### Worked example: which of the films that contain yttrium has the wanted ionisation energy

There are 10 candidates, all of them films that contain yttrium. We want one with an ionisation energy of 4.3 eV, accurate to 0.1 eV. The calculations use PBEsol, run in VASP 6.6.1. Earlier calculations give the band gap of each candidate. The table below lists these values.

| candidate | crystal structure | film | band gap (eV) |
|---|---|---|---|
| LaYSc2O6(010) | Cm | 6.9 Å | 2.777 |
| Y2O3(0001) | P-3m1 | 5.9 Å | 3.901 |
| Y2Sc3N5(100) | C2/m | 14.2 Å | 0.333 |
| Y2ScAlN4(11-20) | R3m | 6.5 Å | 1.244 |
| YPtSb(110) | half-Heusler | 4.6 Å | 0.175 |
| YScInN3(110) | I4mm | 9.4 Å | 0.854 |
| Y2Si2O7(110) | C2/m | 10.7 Å | 4.273 |
| LaYS3(11-20) | P3m1 | 6.7 Å | 1.994 |
| Y2H2C(11-20) | P-3m1 | 3.6 Å | 0.828 |
| YAsO4(001) | I4_1/a | 11.1 Å | 3.683 |

Among films that contain yttrium, a larger band gap mostly goes with a higher ionisation energy. This is known from earlier results. It helps us choose the next candidate.

1. A first calculation for Y2Sc3N5(100) yields an ionisation energy of 3.1 eV.
2. Too low. Next comes Y2ScAlN4(11-20), with a larger band gap of 1.244 eV. It yields 3.2 eV.
3. The last result lies below the target. We pick LaYS3(11-20), since its band gap of 1.994 eV is larger. Its result is 4.4 eV.

That is close enough to 4.3 eV. This crystal is our answer.